At which biaxial strain in the (001) plane does Cd2SeS (P-4m2) reach a volume per atom of 27.007 Å³, within 0.020 Å³? I worked this out with revTPSS calculations in VASP 6.6.1. Keep in mind that the calculations can only be done at -2.4, -1.6, -0.8 and 0 %.

I started at 0 %, which gave 27.384 Å³. With the current value too high, and given that stretching a crystal usually gives it more volume, the sensible next step was −0.8 %. It produced 27.266 Å³.

Drawing a straight line through the last two results puts the target near −2.56 %, so I went to the closest setting, −2.4 %, and got 26.994 Å³. That was close enough, so the search ended after three runs.